A sequence of runs with LDA in VASP is carried out to identify the biaxial strain in the (001) plane at which the Fermi velocity of CoNiPt2 (Pmmm) equals 2.87 ×10⁵ m/s within 0.01 ×10⁵ m/s. The calculations were carried out on structures that had already been relaxed with PBEsol. The settings considered here are restricted to -4.5, -3, -1.5 and 0 %.

The search is begun at 0 %, where 2.98 ×10⁵ m/s is found. Since the result at the outermost setting already exceeded the target, only settings on one side were left. The calculation was then repeated with −3 %, which gave 2.90 ×10⁵ m/s. A straight line through the last two runs reaches the target at about −4.1 %. The nearest available setting, −4.5 %, gives 2.87 ×10⁵ m/s. With this value, the target of 2.87 ×10⁵ m/s is met within the tolerance, so the search was ended after three runs.